The question is which of 11 crystals that contain nitrogen has an effective hole mass of 2.55 mₑ, within 0.05 mₑ. We calculate the effective hole mass with LDA in VASP 6.6.1, one candidate at a time.

Earlier calculations already give the minimum direct gap for every candidate. These values are collected here.

| candidate | structure | minimum direct gap (eV) |
|---|---|---|
| Y6ScInN8 | C2/m | 0.6 |
| Sc3GaIn2N6 | C2/m | 0.8 |
| Sc3AlInN5 | R3m | 1.5 |
| Y2AlGa2InN6 | P1 | 2.4 |
| Cs2Zn3SeN2 | P6/mmm | 0.6 |
| Al5GaN6 | R3 | 3.9 |
| YAlN2 | P3m1 | 2.6 |
| GaIn2N3 | I4/mmm | 1.3 |
| GaNO4 | P3_121 | 4.4 |
| Al5InN6 | R3 | 3.1 |
| B2PN | P-4m2 | 0.4 |

Earlier results for crystals that contain nitrogen show that those with a larger minimum direct gap mostly have a larger effective hole mass. We use this to guide the choice of candidates. For the first candidate, Sc3AlInN5, the result is 0.59 mₑ. Since the value is too low, we picked GaNO4, which has a larger minimum direct gap of 4.4 eV. The result is 2.52 mₑ. This crystal meets the target within the tolerance, so no further candidates were needed after two runs.